Finding the pressure at which Al2Cu (I4/mcm) reaches a chosen lattice parameter c

The task is to find the pressure at which Al2Cu (I4/mcm) has a lattice parameter c of 4.7522 Å, to within 0.0060 Å, using calculations with PBEsol in VASP 6.6.1. The calculations in this exercise can only be run at the following settings: 0, 3, 6 and 9 GPa.

At 0 GPa, where we start, the calculation gives 4.8325 Å. Since the value is too high and pressure usually shortens the lattice parameters, there is no need to test settings on the other side. The next run, at 6 GPa, produces 4.7517 Å. That is close enough to the target of 4.7522 Å, and the search stops after two runs. For an exact value of 4.7522 Å, interpolation between the runs gives a setting of about 5.96 GPa.